**A target effective electron mass among crystals that contain germanium**

Task: among 13 crystals that contain germanium, find one whose effective electron mass is 0.652 mₑ, within 0.020 mₑ. The effective electron mass comes from PBEsol calculations in VASP, done one at a time. The table below gives the band gap of every candidate, taken from earlier calculations.

| candidate | band gap (eV) |
|---|---|
| HfGeO4 (P2_1/c) | 2.609 |
| MgZn3Si2Ge2O12 (P1) | 2.868 |
| Zn2GeSnO6 (C2/m) | 1.498 |
| Si9Ge2PbC12 (P3m1) | 1.543 |
| Zn4SiGe2SnN8 (P1) | 1.659 |
| Li8GeO6 (R-3) | 4.236 |
| HfGeO4 (Amm2) | 4.470 |
| HfGeO4 (P-42_1m) | 2.513 |
| Zn2GeO3 (Imm2) | 0.885 |
| Li8GeO6 (P6_3cm) | 3.617 |
| ZrGeO4 (Cmmm) | 1.345 |
| Hf2Zn2GeO8 (C2/m) | 2.620 |
| LiGePO4 (I-4) | 2.994 |

In crystals that contain germanium, as earlier results show, the effective electron mass mostly rises with the band gap: a larger band gap goes with a larger effective electron mass. This guides the search. First comes ZrGeO4, with an effective electron mass of 0.367 mₑ. The value lies below the target, so the next candidate needs a larger band gap. Zn4SiGe2SnN8, with 1.659 eV, gives 0.191 mₑ. Contrary to the rule of thumb, Zn4SiGe2SnN8 takes the value away from the target. So the band gap does not settle everything. The search proceeds. Since the value is too low, HfGeO4 (P-42_1m) is chosen next for its larger band gap, 2.513 eV. It gives 0.424 mₑ. The last two results, on a straight line, point to a band gap of about 3.349 eV. Among those left, Li8GeO6 (P6_3cm) is closest with 3.617 eV. Its result is 0.613 mₑ. A straight line through the last two results puts the target at a band gap of about 3.845 eV. Of the remaining candidates, Li8GeO6 (R-3) comes nearest, with 4.236 eV, and gives 0.651 mₑ. This is the crystal the search was aiming for.